The aim is to find, among 9 crystals of space group Cm, one with an effective electron mass of 0.174 mₑ, to within 0.010 mₑ. Candidates are calculated one after another with r2SCAN, using VASP 6.6.1.

The band gap of each candidate is known from earlier calculations:

```
candidate     band gap (eV)
Sc3AlB2N6              2.47
MgZn4HgSe2S4           1.53
Zn3Cd2Te3Se2           1.20
AlGa4Sb4As             0.59
Al2Ga2InSb5            0.83
AlInSe3                1.10
YSc2AlN4               0.82
AlIn5As6               0.40
Mg3Zn2CdO6             2.05
```

For crystals of space group Cm, earlier results suggest that band gap and effective electron mass rise together: a larger band gap usually means a larger effective electron mass. This is how the candidates are chosen.

The first candidate is Al2Ga2InSb5, with an effective electron mass of 0.054 mₑ.

The result is too low. We move to a crystal with a larger band gap, AlInSe3 (1.10 eV), which gives 0.144 mₑ.

A linear estimate through the last two points gives a band gap of about 1.19 eV. The remaining crystal closest to that is Zn3Cd2Te3Se2, at 1.20 eV. It comes out at 0.104 mₑ.

For Zn3Cd2Te3Se2 the value went the wrong way. This shows that band gap is only a rough guide, and the search continues. Since the value lies below the target, we take MgZn4HgSe2S4, whose band gap is larger at 1.53 eV. Its result is 0.172 mₑ.

That matches the target 0.174 mₑ within the tolerance, and the search ends after four runs.